The target is an effective electron mass of 1.18 mₑ for PbTiO3 (I4/m), with a tolerance of 0.01 mₑ. The strain along [001] under uniaxial stress is varied, and each setting is calculated with PBE in the unnamed code. Only the values -2, -1, 0, +1 and +2 % can be sampled in the calculations.

At 0 %, the first run gives 1.11 mₑ. This is too low. One run does not show which way to go, so a second run is made at -2 %. It gives 1.18 mₑ. This meets the target of 1.18 mₑ within the tolerance. The search ends.